Target: an elastic constant C11 of 100 GPa for GaSb (zinc blende), to within 1 GPa, by varying the pressure. Calculations were done with PBEsol in Quantum ESPRESSO. Calculations can only be run at the following settings: 0, 1, 2, 3 and 4 GPa.

The first run, at 3 GPa, gives 96 GPa. The value lies below the target, so a second point at 2 GPa was calculated to fix the direction. It gives 91 GPa. Linearly, the target should lie near 3.8 GPa. The closest setting available is 4 GPa, and it gives 100 GPa. This is close enough to 100 GPa, and the search ends after three runs.